The task is to find the biaxial strain in the (0001) plane at which Zn3Hg3Te5Se (P3m1) has a density of 6.950 g/cm³, to within 0.006 g/cm³. Each run uses Stillinger-Weber in LAMMPS. Runs can only be done at 0, +0.5, +1 and +1.5 %. Nothing in between is available.

A first run at 0 % gives a value of 7.023 g/cm³. We know that stretching a crystal usually lowers its density. With the value so far too high, the next setting to try is +0.5 %. It gives 6.986 g/cm³. Joining the last two results by a straight line gives about +0.99 % for the target. At +1 %, the nearest setting, the result is 6.948 g/cm³. This lies within the tolerance, and the search ends.